**WO3 (P4/ncc) and strain along [110] under uniaxial stress: a step-by-step search for a wanted minimum direct gap**

Suppose we want the minimum direct gap of WO3 (P4/ncc) to be 0.895 eV, within 0.040 eV. At which strain along [110] under uniaxial stress does this happen? We find out through calculations with rev-vdW-DF2, run in VASP 6.6.1. It is important to know that the atomic positions and cell shapes came from an earlier relaxation with r2SCAN. Only -3, -1.5, 0, +1.5 and +3 % are available as settings for the runs, and any answer must be chosen from among them.

At 0 %, the starting point of the search, the result is 1.191 eV. So far the result is too high. With only one point we do not know which way the setting should move, so a second run at −1.5 % follows, giving 1.275 eV. The last step went the wrong way, so the next run is at +1.5 %, on the other side. It gives 0.911 eV. The result lies within the tolerance, which means the search is finished. Reaching 0.895 eV took three runs.